Which of 8 films with (10-10) faces that contain tin has a surface energy of 0.8 J/m², within 0.1 J/m²? To answer this, the candidates are calculated one at a time with LDA in VASP 6.6.1. The table below lists the mean nearest-neighbour distance of each candidate. These values come from earlier calculations.

\begin{tabular}{lrrr}
\hline
candidate & crystal structure & film & mean nearest-neighbour distance (Å) \\
\hline
CoSn(10-10) & P6/mmm & 14.9 Å & 2.5239 \\
MgSn2Br6(10-10) & P-31m & 6.1 Å & 2.6664 \\
CuPtSn2(10-10) & P-3m1 & 3.5 Å & 2.5794 \\
Mg2Sn(10-10) & P-62m & 4.9 Å & 2.9671 \\
LiAuSn2(10-10) & P-3m1 & 7.4 Å & 2.6673 \\
AgAuSn2(10-10) & P-3m1 & 14.9 Å & 2.7500 \\
CuSn(10-10) & NiAs type & 10.6 Å & 2.5383 \\
LiCu2Sn(10-10) & P6\_3/mmc & 3.6 Å & 2.4300 \\
\hline
\end{tabular}

Among films with (10-10) faces that contain tin, the mean nearest-neighbour distance and the surface energy mostly move in opposite directions. So a larger mean nearest-neighbour distance points to a lower surface energy. This guides the next choice.

The search starts with CoSn(10-10). It gives 1.8 J/m². The value is too high. So the search moves to a larger mean nearest-neighbour distance. The next candidate is AgAuSn2(10-10) (2.7500 Å), which gives 0.8 J/m². So this crystal meets the target of 0.8 J/m². The search stops.